## Determination of the pressure at which H3CF (P2_1/c) attains a target lattice parameter c

The aim is to find the pressure at which the lattice parameter c of H3CF (P2_1/c) equals 6.3080 Å to within 0.0200 Å. Calculations were performed with rVV10 in the unnamed code. The computed settings are restricted to 0, 0.5, 1 and 1.5 GPa.

Starting at 0 GPa, the calculation gives 6.6559 Å. Because pressure usually shortens the lattice parameters and the present value is too high, setting 1 GPa was taken next. It gave 6.3851 Å. A straight line through the last two runs reaches the target at about 1.28 GPa. The nearest available setting is 1.5 GPa, which gives 6.3136 Å. With this result inside the tolerance, the search is complete. It required three runs.

The following table lists all runs in chronological order.

| pressure (GPa) | c (Å) |
|---|---|
| 0 | 6.6559 |
| 1 | 6.3851 |
| 1.5 | 6.3136 |